At which strain along [100] under uniaxial stress does the uniaxial stress of PrBi2IO4 (P4/mmm) reach −1.1 GPa, within 0.1 GPa? Calculations with PBEsol in the unnamed plane-wave code answer this. Runs could be performed at -1, -0.5, +0.5 and +1 % and at no other settings.

The first run, at +1 %, gives 1.1 GPa. Here the value was too high, and more stretching needs more tensile stress. The next setting chosen on that basis was −0.5 %, giving −0.6 GPa.

The last two runs, joined by a straight line, point to about −0.94 %. The closest available setting, −1 %, gives −1.1 GPa. That result is within the tolerance, and no further runs were needed.